The mean nearest-neighbour distance of Hf (hcp) as a function of biaxial strain in the (10-10) plane

We want to find the biaxial strain in the (10-10) plane at which the mean nearest-neighbour distance of Hf (hcp) comes to 3.1495 Å, to within 0.0030 Å, and use r2SCAN calculations in VASP 6.6.1 for this purpose. We cannot choose the setting freely, because runs are possible only at -1.5, -0.75, 0, +0.75 and +1.5 %.

A first calculation at -0.75 % yields 3.0972 Å.
Our current result is too low. We know from physics that stretching a crystal usually moves its atoms apart. This points to +0.75 % as the next setting, and the calculation gives 3.1322 Å.
The linear estimate from the last two runs is about +1.49 %. The nearest available setting is +1.5 %, and there the value is 3.1476 Å.
This is within the tolerance of the target, so the search ends here.